The question is which biaxial strain in its plane brings the minimum optical phonon frequency of WMoS4 (single layer) to 135 cm⁻¹, within 1 cm⁻¹. Calculations with PBE in GPAW answer it. Runs are available only at -1, 0, +1 and +2 %.

The search begins at -1 %, with a result of 144 cm⁻¹. Run one sat at the edge of the available settings and came out too high. With one side left to search, 0 % is next. Result: 141 cm⁻¹. The last two runs, joined by a straight line, put the target near +2.0 %. The run at +2 %, the closest setting available, gives 135 cm⁻¹. This is within tolerance. The search ends.